This section records a search for the strain along [110] under uniaxial stress that brings the phonon-limited resistivity at 300 K of YS (rock salt) to 26.2 μΩ cm, with a tolerance of 0.1 μΩ cm. All runs use r2SCAN in the unnamed plane-wave code. Calculations are available only at the following settings: -1, 0, +1 and +2 %.

At 0 %, the first run yields 25.8 μΩ cm. The value is too low. As a single run gives no direction, a second is made at -1 %, giving 25.2 μΩ cm. The last two runs, joined by a straight line, point to about +0.7 %. The nearest setting that can be used is +1 %, giving 26.2 μΩ cm. This value is acceptable, being within the tolerance, and the search concludes with three runs in all.